Which of 12 films that contain silicon has a work function of 4.422 eV, within 0.030 eV? We calculate the work function for one candidate at a time, with PBEsol in GPAW.

We already know the mean nearest-neighbour distance of every candidate from earlier calculations. Here they are.

```
candidate         crystal structure                   film  mean nearest-neighbour distance (Å)
Si2Ge3C(11-20)                 P3m1                  5.6 Å                                 2.15
SiGePbC(11-20)                 P3m1                  5.7 Å                                 2.07
TiCoSi(010)                    Pnma                  3.7 Å                                 2.33
Zr2Si(101)                   I4/mcm                  6.2 Å                                 2.70
HfMo2Si6(001)                  C222                 19.5 Å                                 2.54
SiGe2C(100)                  Pmn2_1                  6.2 Å                                 2.02
Si3GeSn6C2(010)                   –  8 Å, C at the surface                                 2.23
TiSi(100)                      Cmmm                  9.1 Å                                 2.62
NbSi2B(11-20)                   R3m                  7.8 Å                                 2.21
Si2Ge3Pb(010)                  Imm2                  6.1 Å                                 2.47
HfTa2Si4Ge2(001)               C222                 13.4 Å                                 2.61
CoPtSiGe(010)                Pmc2_1                  6.0 Å                                 2.30
```

We draw on earlier results for films that contain silicon. In these, a larger mean nearest-neighbour distance mostly means a smaller work function. That steers the choice. Candidate one is Zr2Si(101). The calculation gives 3.348 eV. The result lies below the target. The next candidate needs a smaller mean nearest-neighbour distance. We take Si2Ge3C(11-20) (2.15 Å) and get 4.610 eV. We draw a straight line through the last two points. It predicts the target near a mean nearest-neighbour distance of 2.23 Å. The closest remaining candidate is Si3GeSn6C2(010) (2.23 Å). Its result is 4.210 eV. The last two results give a linear estimate: a mean nearest-neighbour distance of about 2.19 Å. We take NbSi2B(11-20), at 2.21 Å, as the nearest remaining candidate. It gives 4.394 eV. This is the crystal we are looking for, so the search ends.